### GaIn3As3P (Pm) and share of In replaced by Al: a step-by-step search for a wanted band gap

The task is to find the share of In replaced by Al at which GaIn3As3P (Pm) has a band gap of 1.280 eV, give or take 0.060 eV. We use r2SCAN in VASP 6.6.1 and try one setting after another. The structures used here were not relaxed with the same method but had been relaxed beforehand with PBEsol. Only 0, 33.3, 50, 83.3 and 100 % are available as settings for the runs, and any answer must be chosen from among them.

Our first calculation, at 100 %, yields 1.621 eV. Since the first run sat at the edge of the available settings and its value was too high, all remaining candidates lie on one side. Of these, 83.3 % comes next, and it gives 1.608 eV. The last step went in the right direction but not far enough, so we continue further to 33.3 %. This gives 1.014 eV. A straight line through the last two runs reaches the target at about 56 %. The nearest setting available is 50 %, and it gives 1.292 eV. That result is close enough to the target, 1.280 eV, and the search ends after four runs.